**Tuning the density of BiSbTe2Se (C2/m) by biaxial strain in the (100) plane**

BiSbTe2Se (C2/m): which biaxial strain in the (100) plane gives a density of 6.753 g/cm³, to within 0.020 g/cm³? Calculations with PET-MAD-S 1.6+D3(BJ) in UPET should answer this. Calculations are limited to the settings -3, -1.5, 0, +1.5 and +3 %.

Starting at 0 % gives 6.919 g/cm³. As the value is too high and stretching a crystal usually lowers its density, the search moves to +3 %. This gives 6.751 g/cm³. That meets the target of 6.753 g/cm³ within tolerance. No further runs needed.